Finding the biaxial strain in the (001) plane that gives SnPb3Te4 (P4/mmm) a wanted strain normal to the plane

The task: find the biaxial strain in the (001) plane at which SnPb3Te4 (P4/mmm) has a strain normal to the plane of 0.08 %, to within 0.02 %. Each run is a PBE calculation in VASP 6.6.1. Keep in mind that runs can be done at -2.4, -1.2, +1.2 and +2.4 % and nowhere in between.

At +1.2 %, the first result is −0.08 %. The current value is too low. Since a crystal that is stretched in a plane usually gets thinner across it, we choose −2.4 %, and the result is 0.16 %. A straight line through the last two runs reaches the target at about −1.2 %. The nearest available setting is −1.2 %, which gives 0.08 %. That is close enough to the target of 0.08 %, and we are done after three runs.

For reference, the table gives every run in the order in which it was done.

| strain (%) | normal strain (%) |
|---|---|
| 1.2 | −0.08 |
| −2.4 | 0.16 |
| −1.2 | 0.08 |